Calculations with PBEsol in VASP 6.6.1, done one candidate at a time, are used to find which of 13 crystals that contain tellurium has a density of 4.8 g/cm³ within 0.2 g/cm³.

Known values of mean atomic mass for all candidates are listed below.

| candidate | mean atomic mass (u) |
|---|---|
| Y3AgTeSeS3 (P-6) | 75.3 |
| WTeO6 (R-3) | 50.9 |
| ZnGeTe3 (Pm) | 104.2 |
| RhTe2 (Pa-3) | 119.4 |
| Zn6Te2Se3S (P3m1) | 76.4 |
| Cr3TlTe3 (P6_3/m) | 106.2 |
| Sc6FeTe2 (P-62m) | 64.5 |
| Hg2TeSe (P4/mmm) | 151.9 |
| LaInCu2Te2O2 (P4mm) | 83.5 |
| CdSn2TeSe2 (C2/c) | 105.9 |
| Li6SiTe (Pmmm) | 24.7 |
| Sc2Ge2Te3Se2 (Cm) | 86.2 |
| RbNdTe2 (R-3m) | 121.2 |

In earlier results for crystals that contain tellurium, crystals whose mean atomic mass is higher mostly had a higher density. The search follows this rule within the family.

A first calculation, for LaInCu2Te2O2, yields 7.3 g/cm³.

Too high a value calls for a lower mean atomic mass. The candidate WTeO6, with 50.9 u, is calculated next and gives 6.9 g/cm³.

With the result too high, Li6SiTe is chosen for its lower mean atomic mass of 24.7 u. It returns 1.7 g/cm³.

Results so far, together with the search rule, put the mean atomic mass of the sought crystal between 24.7 u and 50.9 u. Among the untried candidates, none lies in this range, so the search stops here after three runs. The closest value, 6.9 g/cm³, was that of WTeO6.